### Finding the biaxial strain in the (0001) plane that gives Si3N4 (P31c) a chosen band gap

This search looks for the biaxial strain in the (0001) plane that gives Si3N4 (P31c) a band gap of 5.13 eV, to within 0.03 eV. Each run is a PBE calculation in GPAW. The geometries come from an earlier relaxation with PBEsol. The possible settings are -3.6, -2.4, -1.2 and 0 %. Values between them were not calculated.

The first run is made at 0 %. The result is 4.69 eV. A result that is too low at an extreme setting leaves settings on one side only. The search therefore continued with -1.2 %. This run gave 4.91 eV. A straight line through the last two runs reaches the target at about -2.4 %. The nearest available setting is -2.4 %. It gives 5.12 eV. This is close enough to the target. The search took three runs in all.